A search among crystals of space group R3 for a given Debye temperature

Calculations with SevenNet-l3i5 in SevenNet 0.13.0 are made one candidate at a time to find which of 9 crystals of space group R3 has a Debye temperature of 448.50 K, within 10.00 K.

Values of mean nearest-neighbour distance for all candidates are available from previous calculations:

| candidate | mean nearest-neighbour distance (Å) |
|---|---|
| ScIn3O6 | 2.1280 |
| Os4Si3Ge | 2.4174 |
| Zr3HfZn4O12 | 2.0217 |
| Ti2RuBiO6 | 2.0286 |
| MgIn2GeO6 | 1.9951 |
| AlGa3O6 | 1.9244 |
| Al2CdGeO6 | 1.9198 |
| GdGa3O6 | 1.9907 |
| Nb3AlPtMo3 | 2.6066 |

The choice of candidates follows a trend seen in earlier results for crystals of space group R3, where a larger mean nearest-neighbour distance mostly goes with a lower Debye temperature.

First, Os4Si3Ge is calculated. Its Debye temperature is 288.92 K. Since the value falls short of the target, a crystal with a smaller mean nearest-neighbour distance is chosen next. This is ScIn3O6, at 2.1280 Å, which gives 445.32 K. This lies inside the tolerance, which identifies this crystal as the one sought.